## Finding the pressure that gives Ni3Cu3Sn2 (R-3m) the wanted volume per atom

This memo describes a search for the pressure at which Ni3Cu3Sn2 (R-3m) has a volume per atom of 12.53 Å³, within 0.03 Å³. Each run is a calculation with PBEsol in the unnamed code. Runs are possible at 0, 2.5, 5, 7.5 and 10 GPa and at no other setting.

Starting at 0 GPa, the calculation gives 13.07 Å³.

With the result too high, the choice of the next setting follows from the fact that pressure lowers the volume per atom. Running 5 GPa gives 12.69 Å³.

A straight line through the last two runs reaches the target at about 7.1 GPa. The nearest available setting is 7.5 GPa, which gives 12.53 Å³.

This meets the tolerance, and no further runs are needed.

The runs discussed so far are summarized below, in the sequence in which they were performed.

```
pressure (GPa),volume per atom (Å³)
0,13.07
5,12.69
7.5,12.53
```